We search 10 crystals of space group R3m that contain carbon for one with a density of states near the Fermi level of 0.10 states/eV per atom to within 0.01 states/eV per atom, computing each candidate in turn with r2SCAN in the unnamed code. The crystal structures were relaxed beforehand with LDA.

The following table gives the known mean atomic mass of every candidate.

```
candidate    mean atomic mass (u)
SiGe2C                      46.34
SiSn2C                      69.38
Hf3Ge2Sn2C3                 95.42
Hf2Sn2Pb3C3                125.20
Nb3Ge2Sn2C3                 69.74
Si3Sn2Pb2C3                 77.21
SiPb2C                     113.62
Si3Ge2Sn2C3                 50.30
Si3Ge3Sn2C2                 56.36
Ti2Sn2Pb3C3                 99.08
```

Prior data on crystals of space group R3m that contain carbon link a higher mean atomic mass with a higher density of states near the Fermi level in most cases. This relation directs the search.

We start with Hf3Ge2Sn2C3, which gives 0.25 states/eV per atom.

To lower the result, the search moves to a lower mean atomic mass with Nb3Ge2Sn2C3 (69.74 u), which gives 0.66 states/eV per atom.

Nb3Ge2Sn2C3 departs from the rule of thumb, as its result lies further from the target. Factors beyond mean atomic mass play a role. Since the value lies above the target, we choose SiGe2C, a crystal with a lower mean atomic mass (46.34 u). It returns 0.10 states/eV per atom.

With the target of 0.10 states/eV per atom met, this crystal is the one sought, found after three runs.